We look for a density of 7.1 g/cm³, within 0.1 g/cm³, among 9 crystals that contain titanium, calculating one candidate at a time with revPBE+D3(BJ) in the unnamed code.

Each candidate's mean atomic mass is already available:

| candidate | structure | mean atomic mass (u) |
|---|---|---|
| TiAl3 | I4/mmm | 32.20 |
| TiC | rock salt | 29.94 |
| TiN | rock salt | 30.94 |
| TiCo | CsCl type | 53.40 |
| BaTiO3 | cubic perovskite | 46.64 |
| BaTiO3 | P4mm | 46.64 |
| TiNi | CsCl type | 53.28 |
| PbTiO3 | cubic perovskite | 60.61 |
| TiO2 | P4_2/mnm | 26.62 |

For crystals that contain titanium, earlier results suggest that the density is mostly higher when the mean atomic mass is higher. We let this guide the search.

The first candidate is TiC, with a density of 5.1 g/cm³. That is too low, so the next crystal should have a higher mean atomic mass: BaTiO3 (cubic perovskite), with 46.64 u. It gives 6.1 g/cm³. The result is below the target, so we move to a higher mean atomic mass. The crystal TiCo, at 53.40 u, gives 7.1 g/cm³. So this is the crystal we wanted, found after three runs.